I tried to determine the share of Sn replaced by Pb at which SnTe (rock salt) reaches a mean nearest-neighbour distance of 3.2161 Å, allowing a deviation of 0.0050 Å. All runs were done with PBE in CP2K. Runs were possible only at 0, 25, 50, 75 and 100 %, so I had to choose from these values.

I started at 75 % and got 3.2733 Å. The value was above the target, but with only one run I did not know in which direction to change the setting. I therefore tried 100 % next and got 3.2916 Å. The last step went the wrong way, so I went to 50 % on the other side. This gave 3.2531 Å. From a linear estimate based on the last two runs, the target should be at about 2 %. I ran the closest available setting, 0 %, and got 3.2074 Å. One of the runs at 0 % and 50 % was above the target and the other below, so I chose 25 % between them and got 3.2301 Å. My search ended without a suitable setting. The target of 3.2161 Å falls between the results of 0 % and 25 %, and since these are neighbours, there is nothing in between to try. The closest result is 3.2074 Å, for 0 %. Interpolating linearly, I would expect the target at about 10 %.

Here are all the runs described above, in the order in which I carried them out.

| share replaced (%) | mean nearest-neighbour distance (Å) |
|---|---|
| 75 | 3.2733 |
| 100 | 3.2916 |
| 50 | 3.2531 |
| 0 | 3.2074 |
| 25 | 3.2301 |